## Which biaxial strain in the (100) plane sets the volume per atom of Hf2TiSnS8 (Cm) to a given value

Question: at what biaxial strain in the (100) plane does the volume per atom of Hf2TiSnS8 (Cm) reach 21.75 Å³, within 0.08 Å³? I answered this with MACE-MPA-0+D3(BJ) calculations in MACE. Only -3, -1.5, 0, +1.5 and +3 % can be run, and nothing in between.

I began at 0 % and got 21.05 Å³. Current result: too low. Stretching a crystal usually gives it more volume, so the correction points one way, and +1.5 % is the next run. It gives 21.42 Å³. A straight line through the last two runs hits the target at about +2.8 %. The nearest available setting is +3 %, which gives 21.78 Å³. That is close enough to 21.75 Å³ to be within the tolerance, so no further runs are needed.